The question is at which biaxial strain in the (001) plane the volume per atom of Ni8Si7Ge (Cm) reaches 12.17 Å³, within 0.02 Å³. I answered it with r2SCAN calculations in the unnamed code. Runs are possible only at -1.6, -0.8, 0, +0.8 and +1.6 %.

The first setting is −0.8 %. The result is 11.96 Å³. The value so far is too low. Since stretching a crystal usually gives it more volume, the next run was 0 %, which gave 12.07 Å³. The linear estimate from the last two runs is about +0.73 %. The closest setting available is +0.8 %, giving 12.17 Å³. That is close enough to 12.17 Å³, so no further runs are needed.